### Locating the thickness of a film with (110) faces at which InSb (zinc blende) reached the desired minimum direct gap

For InSb (zinc blende), the aim was to find the thickness of a film with (110) faces at which the minimum direct gap came to 1.53 eV, to within 0.05 eV. This was done by calculations with r2SCAN, using VASP. The atomic positions and cells had been relaxed with PBE before the present calculations were made. No settings other than 4.7, 9.4, 14.1 and 18.8 Å could be used for the runs.

The value obtained in the first run, at 18.8 Å, was 0.51 eV.
The opening run sat at the limit of the available settings and fell short of the target. With every remaining setting lying on one side, 14.1 Å followed and gave 0.68 eV.
The last step had gone the right way but not far enough, so the next run went further, to 9.4 Å, and gave 0.99 eV.
The change had been in the right direction but too small. A run further on, at 4.7 Å, gave 1.56 eV.
The result was therefore close enough to the target of 1.53 eV, and no further runs were made.